You wanted to know at which biaxial strain in the (10-10) plane AlInO3 (R32) has a mean nearest-neighbour distance of 1.943 Å, to within 0.002 Å. I ran PET-MAD-S 1.6 in UPET 0.3.1 at several settings to find out. Runs are possible at -2, -1, 0, +1 and +2 % and at no setting in between.

Starting at 0 %, the calculation gave 1.970 Å. With the current value too high, and given that stretching a crystal usually moves its atoms apart, the sensible next step was −2 %. It produced 1.942 Å. Since that falls inside the tolerance, no further runs were needed. In total it took two runs.